# ZrHf2TaO8 (Pmm2): adjusting biaxial strain in the (001) plane to reach a set density

Runs with MACE-MPA-0 in MACE search for the biaxial strain in the (001) plane that brings the density of ZrHf2TaO8 (Pmm2) to 9.46 g/cm³, within 0.01 g/cm³. Runs are possible only at -1, -0.5, 0, +0.5 and +1 %.

The first run, at 0 %, gives 9.32 g/cm³.

Because stretching a crystal usually lowers its density, a value that is too low calls for a move toward -0.5 %. There the result is 9.39 g/cm³.

From the last two runs, a linear estimate gives roughly -1.00 %. -1 % is the nearest setting on offer, and it yields 9.46 g/cm³.

Close enough to 9.46 g/cm³. The search stops after three runs.

Every run mentioned so far is collected in the following table, first to last.

```
strain (%),density (g/cm³)
0,9.32
-0.5,9.39
-1,9.46
```